The question is which strain along [1-100] under uniaxial stress gives Sc2Ge2Te5 (P-3m1) a minimum direct gap of 0.735 eV, to within 0.006 eV. I answered it with PW91 calculations in SIESTA. The crystal structures used here were relaxed with rev-vdW-DF2 first. Runs are only available at -4.5, -3, -1.5 and 0 %.

A first run at 0 % gives 0.750 eV.

The value from the first run, at the edge of the available settings, is too high. That leaves one direction only, and -3 % gives 0.687 eV.

-3 % and 0 % bracket the target, so -1.5 % is next. It gives 0.721 eV.

-1.5 % and 0 % sit next to each other and their results straddle 0.735 eV, but both fall outside the tolerance. The nearer one is -1.5 %, at 0.721 eV. A linear estimate between them gives roughly -0.8 %.